The goal is an effective hole mass of 0.34 mₑ, to within 0.06 mₑ, among 9 crystals of three elements. Candidates are calculated one after another with PBEsol in VASP. Table: minimum direct gap of each candidate, from earlier calculations.

```
candidate  structure  minimum direct gap (eV)
Cu8SO3         P-42m                      0.7
Al8As5P3          Pm                      1.2
CsMnSb        P4/nmm                      0.6
InAsO3           R3m                      3.1
ZrSiO4         P-4m2                      2.2
KAuS            Cmcm                      2.1
GaAsO3           R3m                      3.3
SrSn2O3       P2_1/m                      1.8
ScBN2         Pna2_1                      1.8
```

Earlier results for crystals of three elements show that those with a larger minimum direct gap mostly have a larger effective hole mass. This guides the choice of candidates. KAuS comes first and gives 0.83 mₑ. Too high, so next comes a crystal with a smaller minimum direct gap: Al8As5P3, at 1.2 eV. It gives 0.28 mₑ. The crystal fits the target 0.34 mₑ. The search is finished.